Locating a desired Fermi velocity among crystals of space group I4/mmm

Among 9 crystals of space group I4/mmm, one with a Fermi velocity of 1.72 ×10⁵ m/s, within 0.08 ×10⁵ m/s, was searched for by calculating candidates one by one with LDA in SIESTA. The crystal structures used here had previously been relaxed with PBE. For every candidate, the mean atomic mass is available beforehand, as listed below.

| candidate | mean atomic mass (u) |
|---|---|
| Ni2PdPt | 104.72 |
| Ni2Pd | 74.60 |
| TiAl2Ir | 73.51 |
| TiAl2Co | 40.19 |
| TaNbRu2 | 119.00 |
| Fe2PdPt | 103.30 |
| TiAl2Rh | 51.19 |
| Ti2Pd | 67.38 |
| Mn2Au | 102.28 |

The choice of the next candidate was based on earlier results for crystals of space group I4/mmm, in which a higher mean atomic mass mostly accompanies a higher Fermi velocity.

Starting with TiAl2Rh, we obtain a Fermi velocity of 2.04 ×10⁵ m/s. With the value above the target, we turned to TiAl2Co, whose mean atomic mass is lower at 40.19 u, giving 1.76 ×10⁵ m/s. With this result within the tolerance, the crystal meets the target of 1.72 ×10⁵ m/s, and no further candidates were examined.